The aim is to find the share of Se replaced by Te at which the lattice parameter a of SnSeS (single layer) reaches 3.779 Å, within 0.004 Å. This is determined by calculations with SevenNet-l3i5 in SevenNet 0.13.0. The set of admissible settings is restricted to 0, 25, 50, 75 and 100 %.

At 100 %, the starting point, the calculation returns 3.857 Å. With the first run placed at the limit of the range and its value above the target, the choice of direction is fixed. The workflow proceeds to 75 %, for which the result is 3.841 Å. Moving in the same direction as before, the next run is made at 25 %. It gives 3.803 Å. Since the previous step moved toward the target without reaching it, the setting is advanced to 0 %, where the result is 3.781 Å. The deviation from 3.779 Å is within the tolerance. The search is therefore complete after four runs.